# The volume per atom of crystals of the NiAs type: finding a match to a target

With optB88-vdW in VASP 6.6.1, the volume per atom of 13 crystals of the NiAs type is calculated in turn to find one within 0.40 Å³ of 18.72 Å³.

The mean atomic mass of each candidate is already known:

```
candidate  mean atomic mass (u)
NiS                          45
SiGe                         50
PdSb                        114
GeTe                        100
PtSb                        158
InAs                         95
TaN                          97
NiSe                         69
NiSb                         90
NiTe                         93
NiBi                        134
MnAs                         65
PtSn                        157
```

Earlier results for crystals of the NiAs type show that those with a higher mean atomic mass mostly have a larger volume per atom. This guides the choice.

First comes NiS, which gives 13.50 Å³.

The value is too low, so NiSb is tried next for its higher mean atomic mass of 90 u. It gives 17.75 Å³.

The last two results, joined by a straight line, suggest a mean atomic mass of about 100 u. Among the rest, GeTe (100 u) is nearest. It gives 28.20 Å³.

By a straight line through the last two points, the target lies at a mean atomic mass near 91 u. The closest candidate left, NiTe at 93 u, yields 18.79 Å³.

The search therefore ends here with the crystal sought.